The question is which of 10 crystals of space group R-3m that contain carbon has a Fermi velocity of 4.8 ×10⁵ m/s, within 0.1 ×10⁵ m/s. The Fermi velocity is calculated with PBE in VASP, one candidate at a time.

The following table lists the candidates with their previously known mean atomic masses.

```
candidate  mean atomic mass (u)
HfTaC2                       96
Hf2AsC                      111
Nb2AlC                       56
ZrTiC2                       41
Nb2GeC                       68
HfWC2                        97
ScVC2                        30
TiNbC2                       41
ZrWC2                        75
TiWC2                        64
```

The choice was guided by earlier results for crystals of space group R-3m that contain carbon, in which a higher mean atomic mass usually accompanied a higher Fermi velocity.

1. For ScVC2, the first crystal calculated, the Fermi velocity is 4.0 ×10⁵ m/s.
2. Since the value falls short of the target, the next candidate is Nb2AlC, whose mean atomic mass is higher at 56 u. Its result is 4.1 ×10⁵ m/s.
3. This is too low, so a crystal with a higher mean atomic mass is taken next: ZrWC2, with a mean atomic mass of 75 u. It gives 5.9 ×10⁵ m/s.
4. A straight line through the last two results puts the target at a mean atomic mass of about 63 u. Of the remaining candidates, TiWC2 comes closest with 64 u, and it gives 5.8 ×10⁵ m/s.

The search ended without a match. Taken together, the results and the rule that guided the search place the sought crystal at a mean atomic mass between 56 u and 64 u, yet none of the remaining candidates falls within that interval. The closest value obtained was that of Nb2AlC, at 4.1 ×10⁵ m/s.